## Finding the isotropic strain for a set volume per atom in Al2Cu (I4/mcm)

Here, r2SCAN calculations in the unnamed plane-wave code locate the isotropic strain that gives Al2Cu (I4/mcm) a volume per atom of 14.71 Å³ to within 0.10 Å³. Only the settings -3.49, 0, +1.22, +4.31, +4.43, +5.84 and +5.89 % are available for this search.

Starting at +1.22 %, the calculation gives 14.93 Å³. The value so far is too high. Since a stretched lattice has more volume per atom, the search moves to -3.49 %, which gives 12.94 Å³. Since the results at -3.49 % and +1.22 % bracket the target, the search continues at 0 %, between the two. This gives 14.40 Å³. The search ends without a match. The results for 0 % and +1.22 %, two adjacent settings, enclose 14.71 Å³ but both miss the tolerance. Of the two, +1.22 % comes closest with 14.93 Å³. Interpolating linearly between them gives an estimate of about +0.714 %.